It is to be determined which of 12 crystals that contain germanium reaches a mean nearest-neighbour distance of 2.5191 Å, with a tolerance of 0.0300 Å. The calculations are run one candidate at a time in UPET, with PET-OMat-S.

Already available for all candidates is the mean atomic mass, as listed below.

| candidate | structure | mean atomic mass (u) |
|---|---|---|
| V2Co4Si3Ge | Amm2 | 49.45 |
| YScGe | I4/mmm | 68.83 |
| In2Ge | antifluorite | 100.76 |
| Si2GeP4 | P2_1/m | 36.10 |
| Ni3Pt5Si7Ge | Pm | 88.79 |
| ZrHfSiGe | P2_1/m | 92.61 |
| TaNbGeO6 | P4_2nm | 49.16 |
| TaGe2 | P6_222 | 108.74 |
| TiTaSi2Ge2 | C2 | 71.71 |
| VSiGe | F222 | 50.55 |
| ZrHfGeN | R3m | 89.09 |
| Sc2GeTe3Se | Imm2 | 89.19 |

For crystals that contain germanium, earlier results indicate that the mean nearest-neighbour distance is mostly larger when the mean atomic mass is higher. This trend was applied when selecting candidates.

First, Si2GeP4 is tried, giving 2.2703 Å. The value lies below the target, and a candidate with a higher mean atomic mass is taken: VSiGe (50.55 u), which gives 2.5206 Å. With 2.5206 Å, VSiGe lies within the tolerance, and the search ends after two runs.